Target ionisation energy within a group of films that contain germanium

Among 15 films that contain germanium, which one has an ionisation energy of 4.5 eV, within 0.1 eV? LAK calculations in VASP are run for one candidate at a time. Geometries were not relaxed here. They were taken from a relaxation with r2SCAN. Known band gap, taken from earlier calculations, per candidate:

```
candidate	crystal structure	film	band gap (eV)
SiGeO4(010)	Pc	21.2 Å	3.48
Ge2SnTe2Se(11-20)	P3m1	8.4 Å	0.93
GeTe(11-20)	R3m	4.2 Å	0.64
CaGaGeH(11-20)	P3m1	6.2 Å	0.50
TiGeO4(010)	Cmmm	9.8 Å	1.31
BaGeO3(001)	P2_12_12_1	19.3 Å	4.04
Mg2Ge(311)	antifluorite	17.3 Å	0.18
HfGeO4(010)	Cmmm	13.3 Å	2.19
Ge2BiSbTe5(010)	Cm	12.1 Å	0.69
ZrGeO4(001)	I4_1/a	10.5 Å	4.67
Ge2SnO6(001)	C2/c	5.3 Å	1.82
Ge6TeSe5(010)	Cm	5.9 Å	1.12
Al4GeO8(001)	C2/m	15.1 Å	2.94
MgGeO3(001)	Pnma	9.9 Å	2.70
Si5Ge(100)	Imm2	7.8 Å, H-capped	1.78
```

Trend for films that contain germanium: larger band gap, mostly higher ionisation energy. Used to guide the search.

The first candidate is SiGeO4(010). Its ionisation energy is 8.4 eV. That is too high. So the next candidate has a smaller band gap: Mg2Ge(311), with 0.18 eV. It gives 3.8 eV. A straight line through the last two results puts the target at a band gap of about 0.68 eV. Of the candidates left, Ge2BiSbTe5(010) comes nearest, with 0.69 eV. It gives 4.5 eV. This crystal meets the target. Done.